**Picking a crystal by longitudinal speed of sound from crystals that contain yttrium**

Question: which of the 13 crystals that contain yttrium has a longitudinal speed of sound of 4.98 km/s, within 0.20 km/s? I calculate the longitudinal speed of sound with PET-MAD-S 1.6 in UPET 0.3.1, one candidate at a time.

I collect the volume per atom of each candidate from earlier calculations in the table below.

```
candidate	structure	volume per atom (Å³)
YSc4InN6	C2/m	12.13
YZn	CsCl type	22.72
YAl3Ga2N6	Cm	11.86
Y2Sc5GaN8	P4/mmm	12.04
YAgSi	P-62m	20.06
YPd2Si2	I4/mmm	16.92
KYF4	R-3m	15.85
Y2ScInN4	Cm	13.38
Y4AlN5	R-3m	13.40
YAlIn2	P4/mmm	22.63
YScInN3	Imm2	12.89
RbYS2	R-3m	27.44
Y4P2Se2S	P-42m	31.13
```

For crystals that contain yttrium, earlier results suggest that the longitudinal speed of sound is mostly lower where the volume per atom is larger. I pick candidates on that basis. I start with YAl3Ga2N6: 7.97 km/s. The result is too high. Next is YZn, with a volume per atom of 22.72 Å³, which is larger. It gives 4.38 km/s. Linear estimate: a volume per atom of about 20.90 Å³. Among the remaining crystals YAgSi comes closest at 20.06 Å³. It gives 4.98 km/s. It matches 4.98 km/s within the tolerance, so this is the crystal I wanted.